### Screening crystals of space group P-6m2 for a specified minimum direct gap

Which of 8 crystals of space group P-6m2 has a minimum direct gap of 0.538 eV, within 0.010 eV? We calculate the minimum direct gap with LDA+SOC in GPAW, one candidate at a time. The geometries rest on PBE+D3(BJ), with which we relax each crystal before the calculations reported here.

For every candidate the mean atomic mass is already known. The table gives it.

| candidate | mean atomic mass (u) |
|---|---|
| GaSe | 74 |
| MoTeSe | 101 |
| WTeSe | 130 |
| GaInS2 | 62 |
| MoSeS | 69 |
| WSeS | 98 |
| WMoS4 | 68 |
| GaInSe2 | 86 |

The choice of the next candidate follows a trend seen in earlier results for crystals of space group P-6m2: a higher mean atomic mass mostly comes with a smaller minimum direct gap.

The search starts with GaInSe2. Its minimum direct gap is 0.173 eV. The value lies below the target. We therefore choose GaInS2, with a lower mean atomic mass of 62 u, and obtain 0.767 eV. From a linear estimate through the last two points, the target requires a mean atomic mass near 71 u. The nearest remaining candidate is MoSeS, at 69 u, which gives 0.787 eV. The rule of thumb fails for MoSeS, whose result lies further from the target. The mean atomic mass therefore does not determine everything, and we carry on. Since the result exceeds the target, the next candidate has a higher mean atomic mass. We take GaSe (74 u) and find 0.543 eV. GaSe reaches 0.538 eV within the tolerance, at 0.543 eV. This ends the search.